**Control of volume per atom in Ge (R-3) by biaxial strain in the (11-20) plane**

Using GPAW 26.7.0 at the PBEsol level, we search for the biaxial strain in the (11-20) plane at which Ge (R-3) attains a volume per atom of 20.493 Å³, to within 0.040 Å³. No settings other than -2.25, -1.5, -0.75 and 0 % were included in the calculations.

Starting at 0 %, we obtain 20.585 Å³.

The result to date is too high. It is established that stretching a crystal usually gives it more volume, so the search continues with -0.75 %, for which a value of 20.369 Å³ is obtained. Although the results for the adjacent settings -0.75 % and 0 % enclose the target of 20.493 Å³, neither is sufficiently close. The search therefore ends without a match, the best result being 20.585 Å³ for 0 %. Interpolating linearly gives an estimate of roughly -0.32 %.